The question here is at which strain along [001] under uniaxial stress the volume per atom of AlGaIn2As4 (P-42m) reaches 26.69 Å³, within 0.01 Å³, and we answer it with SevenNet-l3i5 calculations in SevenNet. Keep in mind, though, that runs are possible at -0.8, 0, +0.8 and +1.6 % and nowhere in between.

The first run is at 0 %, and it comes out at 26.62 Å³. The value so far is too low, and since stretching a crystal usually gives it more volume, the next setting to try is +1.6 %, which gives 26.75 Å³. From the last two runs, a straight line suggests about +0.86 %. So +0.8 % is next, being the nearest we have, and it comes out at 26.69 Å³. That result is within the tolerance, and the search ends.